**Crystals that contain caesium: screening for a target band gap**

Target for this search: a band gap of 2.330 eV, within 0.100 eV, among 12 crystals that contain caesium. The candidates are calculated one by one with revTPSS in VASP 6.6.1. The geometries were not relaxed in these calculations but taken from an earlier relaxation with PBE.

For all candidates, the mean atomic mass is available in advance. The values are as follows.

| candidate | structure | mean atomic mass (u) |
|---|---|---|
| CsLaCl4 | R-3m | 69 |
| Cs2TeSe2 | Cmc2_1 | 110 |
| Cs2HgPdCl6 | I4/mmm | 79 |
| Cs3GaP2 | C2/c | 88 |
| CsNiP3O9 | R3 | 31 |
| Cs2HgPdI5Cl | Fmm2 | 124 |
| CsTlF3 | Fm-3m | 79 |
| Cs4Te5Se | Cm | 125 |
| CsRbKScH6 | F-43m | 31 |
| Cs2Te3 | Cmc2_1 | 130 |
| Cs2HgPdI6 | I4/mmm | 133 |
| Cs2KScH6 | Fm-3m | 36 |

Among crystals that contain caesium, a higher mean atomic mass has in earlier results mostly gone with a smaller band gap, and the selection is made accordingly. The search began with Cs2Te3. Its band gap came out as 0.632 eV. As the value is too low, the search moved to a lower mean atomic mass, choosing CsTlF3 (79 u). The calculation gave 2.299 eV. The result matches the target of 2.330 eV, so this is the crystal that was looked for. The search took two runs.